Dependence of the electron affinity of ZrSeS (P3m1) on number of layers, with a search for a set value

The aim is to find the number of layers that brings the electron affinity of ZrSeS (P3m1) to 5.253 eV within 0.007 eV, using PBE+D3(BJ) calculations performed in GPAW. The available runs are restricted to the settings 1, 2, 3 and 5 layers.

The search starts at 3 layers, where the result is 5.289 eV. As the value is too high and its dependence on the setting is not yet known, the next run is placed at 1 layer. It gives 5.181 eV. The target is bracketed by the runs at 1 layer and 3 layers. The next run, at 2 layers, gives 5.253 eV. The value is within the tolerance of the target, so the search stops here, after three runs in total.

For reference, the complete sequence of runs is tabulated below.

| layers | electron affinity (eV) |
|---|---|
| 3 | 5.289 |
| 1 | 5.181 |
| 2 | 5.253 |